Controlling the density of states near the Fermi level of RuSn2 (I4/mcm) with the thickness of a film with (101) faces: a worked exercise

We want the thickness of a film with (101) faces at which RuSn2 (I4/mcm) has a density of states near the Fermi level of 0.58 states/eV per atom. A deviation of up to 0.01 states/eV per atom is acceptable. The calculations use PBEsol in Quantum ESPRESSO 7.5. The calculations are limited to the settings 4.2, 6.4, 8.5 and 10.6 Å.

We begin at 8.5 Å. The result is 0.68 states/eV per atom. The value exceeds the target. We do not yet know the direction of change, so a second run is made at 10.6 Å. The result is 0.58 states/eV per atom. This is within the tolerance. The search ends here.